Determination of the biaxial strain in the (100) plane at which Al2Ga2InSb5 (Imm2) attains a specified strain normal to the plane

The task is to find the biaxial strain in the (100) plane at which Al2Ga2InSb5 (Imm2) has a strain normal to the plane of -0.6 %, to within 0.1 %. The answer is sought through PBE+D3(BJ) calculations in SIESTA 5.4.2. Only the settings -2, -1, +1 and +2 % may be used for the runs.

At +2 %, the starting point, the result is -1.1 %. It is known that a crystal that is stretched in a plane usually gets thinner across it. With the current value too low, the appropriate next setting is therefore -1 %, giving 0.7 %.

From the last two runs, a linear estimate puts the target at about +1.2 %. At +1 %, the nearest setting to this, the result is -0.6 %. The result meets the target within the tolerance, and the search stops here, after three runs.